Screening of crystals of space group P2 that contain chlorine by lattice parameter c

Target: lattice parameter c of 6.40 Å, within 0.01 Å, among 10 crystals of space group P2 that contain chlorine. Method PBE+D3(BJ), program VASP 6.6.1, one candidate per run. For every candidate the mean atomic mass is known beforehand. It is given below.

```
candidate  mean atomic mass (u)
ScTaCl8                    51.0
YTaBr4Cl4                  73.1
ZrHfCl8                    55.3
TaSbCl8                    58.6
HfVCl8                     51.3
LaTaCl8                    60.3
TiBr3Cl                    64.6
TiBr2Cl2                   55.7
YTaCl8                     55.3
HfTiCl8                    51.0
```

Among crystals of space group P2 that contain chlorine, earlier results indicate that a higher mean atomic mass mostly goes with a larger lattice parameter c. The choice of candidates was guided by this.

The search begins with ZrHfCl8, which gives 6.32 Å. This is too low, so a crystal with a higher mean atomic mass is taken next: LaTaCl8, with 60.3 u. It gives 6.37 Å. The target corresponds, by a straight line through the two latest results, to a mean atomic mass of about 63.3 u. TiBr3Cl is closest at 64.6 u. It gives 6.31 Å. TiBr3Cl does not follow the rule of thumb: its result moved away from the target. Factors besides the mean atomic mass matter. Search continued. Since the result is too low, YTaBr4Cl4 follows, its mean atomic mass being higher at 73.1 u. It gives 6.40 Å. With this result the search ends, since this crystal is the one being looked for.